Which biaxial strain in the (0001) plane gives Nb7Ni6 (R-3m) a volume per atom of 15.045 Å³, within 0.030 Å³? Runs with PBE in GPAW 26.7.0 settle it. The search is limited to 0, +1, +2 and +3 %, as runs at other settings are not possible.

The first run, at 0 %, gives 14.519 Å³. +1 % comes next, because stretching a crystal usually gives it more volume and the value so far is too low. It gives 14.697 Å³. A straight line through the two latest runs points to about +3.0 %. The run at +3 %, closest to it, gives 15.050 Å³. The result lies within the tolerance, so no further run is needed.

All runs described above are collected here in the order of execution.

| strain (%) | volume per atom (Å³) |
|---|---|
| 0 | 14.519 |
| 1 | 14.697 |
| 3 | 15.050 |